This search sought the biaxial strain in the (0001) plane giving MgZn2O3 (P-3m1) a band gap of 1.509 eV, within 0.020 eV. All runs used PBE with CP2K. Runs were possible only at 0, +1.5, +3 and +4.5 %.

A first calculation at 0 % returned 1.681 eV. The search opened at an extreme setting. The value there exceeded the target, so the next run moved inward to +1.5 %, which yielded 1.605 eV. A straight line through the two latest runs gave about +3.4 % for the target, so the next run was at +3 %, the closest available. It gave 1.501 eV. This was close enough to 1.509 eV to end the search. In total it took three runs.

The runs were carried out in the following order.

\begin{tabular}{lr}
\hline
strain (\%) & band gap (eV) \\
\hline
0 & 1.681 \\
1.5 & 1.605 \\
3 & 1.501 \\
\hline
\end{tabular}